Search among crystals of space group P3m1 for a given minimum optical phonon frequency

This search goes through 14 crystals of space group P3m1, one at a time, until one shows a minimum optical phonon frequency of 37 cm⁻¹ within 6 cm⁻¹. Method: PBEsol in the unnamed plane-wave code.

Known bulk modulus of the candidates, taken from earlier calculations:

```
candidate,bulk modulus (GPa)
HfNbWC3,317.72
VMoSi2C4,224.08
VMoSiC,243.05
AlGaCO,127.27
Nb3VCN3,323.45
B3AsPN,181.96
ZrTa2SiC4,189.59
Cu2AgRu,184.60
Al3CoNiRu,194.33
Zr2HfCN2,261.74
MgZn3Se4,59.52
ScAl5N6,187.36
Ga4In2Sb3As3,54.58
Mg2AsI,23.22
```

For crystals of space group P3m1, earlier calculations found a higher minimum optical phonon frequency mostly where the bulk modulus is higher. The next candidate is picked on that basis.

The first candidate is Nb3VCN3. Its minimum optical phonon frequency comes out as 132 cm⁻¹.

The value lies above the target. A lower bulk modulus is called for, and B3AsPN, at 181.96 GPa, gives 160 cm⁻¹.

For B3AsPN the value moved away from the target, against the rule of thumb. The bulk modulus alone does not decide, and the search continues. Since the value is too high, Mg2AsI is tried next for its lower bulk modulus of 23.22 GPa. It gives 42 cm⁻¹.

That matches the target of 37 cm⁻¹ within the tolerance. Search done after three runs.